# Share of Pb replaced by Hf needed for a chosen band gap in Si3Pb3N8 (P-6)

The band gap of Si3Pb3N8 (P-6) should come to 2.15 eV, give or take 0.10 eV. We vary the share of Pb replaced by Hf and compute the band gap with PBEsol in SIESTA 5.4.2. The structures were relaxed beforehand with PBE. The available settings are 0, 33.3, 66.7 and 100 %. No other settings can be run.

A first calculation at 66.7 % returns 0.77 eV. The result is below the target. A single run cannot tell the direction, so the next one is at 100 %. It gives 2.14 eV. That is close enough to 2.15 eV. The search stops after two runs.